The density of B6PN5 (P-62m) is to be brought to 2.687 g/cm³, within 0.020 g/cm³. The required pressure is found by runs with GFN1-xTB, done in tblite 0.8.0. No settings other than 0, 1.5, 3, 4.5 and 6 GPa can be used for the runs.

First, 0 GPa is tried. It gives 2.328 g/cm³.

The present value is too low. The side to search is set by a known relation: pressure raises the density. Accordingly 3 GPa is used. It yields 2.564 g/cm³.

The last two runs are joined by a straight line. It meets the target at about 4.6 GPa. At 4.5 GPa, the nearest setting, 2.636 g/cm³ is found.

By a linear estimate, about 5.6 GPa is needed. This is rounded to 6 GPa. There, 2.696 g/cm³ is obtained.

With this, the tolerance is met after four runs. No further runs are made.

A summary of every run is given in the following table, in the order of calculation.

| pressure (GPa) | density (g/cm³) |
|---|---|
| 0 | 2.328 |
| 3 | 2.564 |
| 4.5 | 2.636 |
| 6 | 2.696 |